Search among crystals of space group Pm-3m for a target transverse speed of sound

A transverse speed of sound of 6.28 km/s, within 0.10 km/s, is looked for among 8 crystals of space group Pm-3m. Candidates are calculated singly with PBEsol in VASP. Values of volume per atom, known for each candidate from previous calculations, are summarised in the following table.

\begin{tabular}{lr}
\hline
candidate & volume per atom (Å³) \\
\hline
CdSn3S4 & 22.6 \\
Mg8SiSn3 & 24.4 \\
ZrHf3N4 & 11.4 \\
KNa3F4 & 14.5 \\
RbNa3F4 & 15.9 \\
Sc3ZrN4 & 11.3 \\
Cs3KI4 & 53.4 \\
Sc3AlN4 & 10.6 \\
\hline
\end{tabular}

The candidates were chosen with the help of a trend seen in earlier results for crystals of space group Pm-3m: where the volume per atom is larger, the transverse speed of sound is mostly lower.

1. A first calculation for Mg8SiSn3 yields 2.98 km/s.
2. Too low a value is found, so the search moves to a smaller volume per atom. For Sc3AlN4, with 10.6 Å³, 6.30 km/s is obtained.

This crystal is therefore the one that was sought, and the search ends after two runs.